Finding a suitable minimum direct gap among crystals of space group P-43m

The aim is to find, among 9 crystals of space group P-43m, a crystal whose minimum direct gap is 1.264 eV to within 0.100 eV. Candidates were calculated one after another using G0W0@PBE in VASP. Structural relaxation was carried out beforehand with PBE, and the resulting structures were used without further change. For every candidate, the mean atomic mass is known beforehand and given below.

```
candidate  mean atomic mass (u)
Sc3GaN4                   32.58
Al3GaP4                   34.32
Si5Ge3                    44.79
Mg4ZrN4                   27.16
GaAl3N4                   25.84
Mg4TiN4                   22.35
Mg4HfN4                   36.86
Al3GaSb4                  79.71
Mg4SnN4                   30.22
```

The selection is guided by earlier results for crystals of space group P-43m: in these, a higher mean atomic mass mostly goes with a smaller minimum direct gap.

For GaAl3N4, the first candidate, the calculated minimum direct gap is 4.723 eV. The next candidate is Al3GaSb4, selected for its higher mean atomic mass of 79.71 u, since the previous value was too high. Its result is 1.171 eV. Since the value is within the tolerance, this crystal is identified as the one sought, and no further candidates need to be examined.